For TiO2 (P4_2/mnm), which strain along [001] under uniaxial stress gives a maximum zone-centre phonon frequency without LO shift of 779.40 cm⁻¹, within 0.40 cm⁻¹? We answer this with calculations in SIESTA, using PBE. Only the settings -2, -1, 0, +1 and +2 % are available for calculation.

We begin at 0 %, which gives 773.69 cm⁻¹. The value is too low. A single run cannot tell us in which direction to move, so we try -2 % next, which gives 779.22 cm⁻¹. The result falls within the tolerance, so no further runs are needed. In all, two runs were made.